**Searching crystals of space group R-3m that contain cobalt for a target minimum optical phonon frequency**

Which of 10 crystals of space group R-3m that contain cobalt has a minimum optical phonon frequency of 105.65 cm⁻¹, within 4.00 cm⁻¹? Candidates are calculated one at a time with PBEsol in the unnamed plane-wave code.

From earlier runs, the volume per atom of each candidate is as follows.

```
candidate   volume per atom (Å³)
Ti3Co4Cu                   11.97
Nb2Co3Mo                   13.34
Ti3Co4Pt                   12.41
CoNiS2                     14.63
CoPdO2                     10.08
CoNiO2                      9.30
NaCoO2                      9.26
CoPtO2                     10.09
Co3Ir2Si10                 13.55
Ta2Al3Co                   14.40
```

For crystals of space group R-3m that contain cobalt, past results show a larger volume per atom usually together with a lower minimum optical phonon frequency. Candidates are picked accordingly. For CoPtO2, the first candidate, the calculated minimum optical phonon frequency is 161.75 cm⁻¹. Above target, so the next pick is Ti3Co4Cu, whose volume per atom, 11.97 Å³, is larger. Result: 135.24 cm⁻¹. The two most recent results, joined by a straight line, point to a volume per atom of roughly 14.07 Å³. Ta2Al3Co, with 14.40 Å³, is the nearest remaining candidate, and its calculation gave 106.26 cm⁻¹. This is the crystal we were looking for, so the search stops here.